For HgGeSb2 (R3m), we look for the share of Sb replaced by Si at which the lattice parameter a equals 4.4073 Å within a tolerance of 0.0100 Å. The answer is found by running LDA calculations in SIESTA at several settings. Calculations in this data set can be run only at 0, 7.14, 12.5 and 25 %, and no intermediate settings are available.

The first run, at 12.5 %, gives 4.3371 Å.

This is too low, and a single run does not show which way to move, so a second run is made at 0 %, which gives 4.4796 Å.

Drawing a straight line through the two most recent results puts the target at about 6.3 %. The closest setting that can be used is 7.14 %, which gives 4.4077 Å.

This is within the tolerance of the target, so the search ended here after three runs.